The aim is the biaxial strain in the (100) plane at which the mean nearest-neighbour distance of Ba3ZrTi2O9 (Cmm2) comes to 2.113 Å, within 0.001 Å. The runs use PBEsol in VASP 6.6.1. Calculations are available only at -0.8, 0, +0.8 and +1.6 %.

The first run, at 0 %, gives 2.106 Å.

It is known that stretching a crystal usually moves its atoms apart. The value so far is too low, so the search continues with +0.8 %, which yields 2.110 Å.

Drawing a straight line through the last two points puts the target near +1.40 %. At +1.6 %, the nearest available setting, the value is 2.113 Å.

The value falls within the tolerance, and no further runs are needed.